## The band gap of crystals of two elements and the search for a wanted value

The aim of this search is to find which of 8 crystals of two elements has a band gap of 2.63 eV, within 0.09 eV. The band gap is calculated with r2SCAN+rVV10 in the unnamed code for one candidate at a time. The known values of the mean atomic mass for the candidates are collected in the following table.

| candidate | structure | mean atomic mass (u) |
|---|---|---|
| Li2S | antifluorite | 15.31 |
| PbSe | rock salt | 143.09 |
| MgSe2 | Pa-3 | 60.75 |
| Na2Te | antifluorite | 57.86 |
| HgBr | I4/mmm | 140.25 |
| TaS2 | CdI2 type | 81.69 |
| BaH2 | P-3m1 | 46.45 |
| Nb2O5 | C2/m | 37.97 |

The choice was guided by a trend seen in earlier results for crystals of two elements, namely that a higher mean atomic mass mostly comes with a smaller band gap.

As a starting point, MgSe2 is calculated, giving a band gap of 2.07 eV. This is too low, so a crystal with a lower mean atomic mass is tried next: Nb2O5, whose mean atomic mass is 37.97 u. It gives 2.71 eV. This value meets the target within the tolerance, so this crystal is the one being looked for.